Which biaxial strain in the (0001) plane gives NiPSe3 (R-3) a volume per atom of 21.6 Å³, within 0.1 Å³? We find out by calculation with r2SCAN+rVV10 in VASP 6.6.1. Runs are available only at -1.5, -0.75, 0, +0.75 and +1.5 %.

At 0 %, the first run yields 21.4 Å³.

So far the value is too low. We know that stretching a crystal usually gives it more volume. The search therefore moves to +1.5 %. The result is 21.9 Å³.

By a linear estimate, the target lies at about +0.60 %. The nearest setting available is +0.75 %, which yields 21.6 Å³.

This falls within the tolerance. No further runs are needed.